# Target mean nearest-neighbour distance for SiSnC2 (P3m1): search over strain along [0001] under uniaxial stress

Goal: a mean nearest-neighbour distance of 1.974 Å for SiSnC2 (P3m1), within 0.001 Å, by varying the strain along [0001] under uniaxial stress. All runs use PBEsol in GPAW. Calculations can be run at -3, -2, -1 and 0 % and at no other settings.

Starting at -2 %, the result is 1.967 Å.

With the value too low, the search moves toward -1 % because stretching a crystal usually moves its atoms apart. That run gives 1.974 Å. With this result inside the tolerance, the search for 1.974 Å is complete.